Target: a defect formation energy of 4.077 eV, within 0.200 eV. Candidates: 14 point defects in crystals that contain hafnium. Each is calculated in turn with r2SCAN, using VASP.

Each candidate's maximum shift of a host atom, as found in earlier calculations, is given in the table.

| candidate | crystal structure | defect | max. shift of a host atom (Å) |
|---|---|---|---|
| Zr2HfTiO8 | I-42m | Zr vacancy, cell of 23 atoms | 0.309 |
| Hf4TaC5 | I4/m | C vacancy (next to 5 Hf and 1 Ta), cell of 29 atoms | 0.126 |
| HfTiSi4 | F222 | Ti-on-Hf antisite, cell of 36 atoms | 0.061 |
| Zr4HfN5 | I4/m | N vacancy (next to 1 Hf and 5 Zr), cell of 29 atoms | 0.056 |
| Zr2Hf2C3N | R3m | C-on-N antisite, cell of 32 atoms | 0.021 |
| ZrHf3O8 | Pmm2 | Zr interstitial, cell of 25 atoms | 0.191 |
| Hf3TiC2N2 | R3m | N-on-C antisite (next to 3 Hf and 3 Ti), cell of 32 atoms | 0.033 |
| Zr2HfCN2 | P3m1 | Zr vacancy (next to 3 C and 3 N), cell of 23 atoms | 0.137 |
| HfAlNi | P-62m | Ni vacancy (9-fold site), cell of 26 atoms | 0.061 |
| HfH2 | I4/mmm | H vacancy, cell of 47 atoms | 0.050 |
| HfGe2SnO8 | Cmm2 | O vacancy (site 2 of 4), cell of 23 atoms | 0.538 |
| Zr3HfC3N | R3m | Hf-on-Zr antisite (site 1 of 3), cell of 32 atoms | 0.018 |
| ZrHfTi2Si8 | Pm | Si vacancy (site 8 of 8), cell of 23 atoms | 0.117 |
| Hf8N5 | P-4m2 | Hf vacancy (site 4 of 4), cell of 25 atoms | 0.173 |

In earlier results for point defects in crystals that contain hafnium, maximum shifts of a host atom and defect formation energies mostly rise together. A larger maximum shift of a host atom thus suggests a higher defect formation energy.

For the N-on-C antisite in Hf3TiC2N2, the first candidate, the defect formation energy is -1.609 eV.

Since the value is too low, the next candidate has a larger maximum shift of a host atom: the Zr interstitial in ZrHf3O8, with 0.191 Å. Result: 4.065 eV.

That is the crystal we were looking for, found after two runs.